Using VASP 6.6.1 with PBE+D3(BJ), runs for Ga2TeSe (P-6m2) at different values of pressure are made until the maximum zone-centre phonon frequency without LO shift comes within 1.00 cm⁻¹ of 308.64 cm⁻¹. Runs can be done at 0, 1, 2, 3 and 4 GPa only.

At 4 GPa, the first calculation returns 313.44 cm⁻¹. With the starting run at the edge of the range and its value too high, all remaining candidates lie on one side. Result for 2 GPa: 302.99 cm⁻¹. Drawing a straight line through the two latest results puts the target at about 3.1 GPa, so 3 GPa is used as the nearest available setting. Result: 308.50 cm⁻¹. That is within tolerance, so the search stops here.